This section searches 8 crystals that contain sodium for one with a band gap of 3.91 eV, to within 0.20 eV. Candidates are calculated one at a time with PBE in GPAW with local orbitals. Each candidate's mean atomic mass is known from the outset and is listed below.

| candidate | structure | mean atomic mass (u) |
|---|---|---|
| NaBi | P4/mmm | 116.0 |
| NaInF4 | R-3m | 35.6 |
| NaLiHf4Cu2Se10 | Amm2 | 92.3 |
| NaLiNbSbS6 | R3 | 43.7 |
| Na4Hg2SbAs | Amm2 | 86.2 |
| NaCl | rock salt | 29.2 |
| Na2Au | I4/mcm | 81.0 |
| KNaBr3 | R-3c | 60.4 |

Among crystals that contain sodium, earlier results show that those with a higher mean atomic mass mostly have a smaller band gap. This trend guided the choice of candidates.

Starting with NaLiHf4Cu2Se10, the calculated band gap is 0.46 eV.

Since the result lies below the target, the next candidate should have a lower mean atomic mass. This is NaInF4, with 35.6 u, and its calculation gives 3.86 eV.

This crystal is therefore the one that was sought, found after two runs.